A density of states near the Fermi level of 0.38 states/eV per atom, to within 0.02 states/eV per atom, is the aim of a search among 8 crystals that contain sodium. Candidates are calculated one at a time with PBEsol+D3(BJ) in GPAW 26.7.0. Prior to these calculations, the structures had been relaxed with PBE. Known values of the mean atomic mass are given for all candidates in the following table.

<table>
<tr><th>candidate</th><th>structure</th><th>mean atomic mass (u)</th></tr>
<tr><td>NaSb</td><td>zinc blende</td><td>72.38</td></tr>
<tr><td>NaInCuS3</td><td>Imm2</td><td>49.59</td></tr>
<tr><td>NaSb</td><td>P6_3/mmc</td><td>72.38</td></tr>
<tr><td>NaGaCuS3</td><td>Imm2</td><td>42.07</td></tr>
<tr><td>CsNaAu2</td><td>P4/mmm</td><td>137.46</td></tr>
<tr><td>NaSb</td><td>NiAs type</td><td>72.38</td></tr>
<tr><td>Na4Hg2SbAs</td><td>Amm2</td><td>86.23</td></tr>
<tr><td>NaHg</td><td>Cmcm</td><td>111.79</td></tr>
</table>

For crystals that contain sodium, a higher mean atomic mass has mostly been found together with a lower density of states near the Fermi level. The next candidate is chosen on this basis.

For NaSb (P6_3/mmc), taken first, the density of states near the Fermi level is found to be 0.75 states/eV per atom. Too high a value is obtained, so the search moves to a higher mean atomic mass. For NaHg, with 111.79 u, the result is 0.39 states/eV per atom. The target is met by this crystal, so no further candidates are examined.